Among 11 films that contain arsenic, which has an ionisation energy of 5.02 eV? We accept a deviation of 0.02 eV. The ionisation energy comes from PBE calculations in GPAW, one candidate at a time. PBEsol was used for the relaxation that preceded these calculations.

From earlier calculations, the candidates have these band gaps:

| candidate | crystal structure | film | band gap (eV) |
|---|---|---|---|
| In2BAs3(11-20) | P3m1 | 8.0 Å | 0.665 |
| GaAlAs2(010) | Cm | 10.1 Å | 0.781 |
| AlIn2Sb2As(010) | Imm2 | 19.9 Å | 0.422 |
| Al2GaAsP2(100) | Imm2 | 11.7 Å | 1.126 |
| Ga2In2AsP2N(11-20) | – | 8 Å, N at the surface | 0.998 |
| Ga3As2P(10-10) | P6_3mc | 6.8 Å | 1.137 |
| Al4GaAs5(100) | I-4 | 9.0 Å | 0.558 |
| GaInAs2(100) | Pmn2_1 | 4.2 Å | 1.637 |
| In4SbAsP2(010) | Cm | 6.4 Å | 0.432 |
| AlInAsP(010) | Pm | 10.2 Å | 0.885 |
| AlInSbAs(11-20) | R3m | 8.6 Å | 0.903 |

A guide for films that contain arsenic: when the band gap is larger, the ionisation energy is mostly higher. Earlier results show this.

The first candidate is In4SbAsP2(010). Its ionisation energy comes out as 4.85 eV. This lies below the target. We move to a larger band gap and pick In2BAs3(11-20) (0.665 eV). It gives 4.79 eV. The rule of thumb failed for In2BAs3(11-20). Its result is further from the target, so band gap is not the whole story. The search continues. Since the value is too low, the next candidate has a larger band gap. That is Ga2In2AsP2N(11-20), with 0.998 eV. Its result is 5.19 eV. The last two results, joined by a straight line, point to a band gap of about 0.856 eV. Nearest among the remaining crystals is AlInAsP(010), with 0.885 eV. Its result is 5.14 eV. The value is too high. Next comes GaAlAs2(010), whose band gap is smaller, at 0.781 eV. It gives 5.02 eV. The target was 5.02 eV, and this crystal meets it. We stop after five runs.